The density of Zr2CdHgS6 (R32) as a function of the biaxial strain in the (0001) plane

Using PET-OMAD-S in UPET, we seek the biaxial strain in the (0001) plane for which the density of Zr2CdHgS6 (R32) comes to 5.24 g/cm³, allowing a tolerance of 0.01 g/cm³. Only the settings -1.6, -0.8, 0, +0.8 and +1.6 % were available for the calculations, and any answer must be drawn from them.

The search opens with a run at 0 %, which gives 5.20 g/cm³.

The value so far was too low. Because stretching a crystal usually lowers its density, the next run used −1.6 %, which gave 5.24 g/cm³.

The result falls within the tolerance, which ends the search after two runs.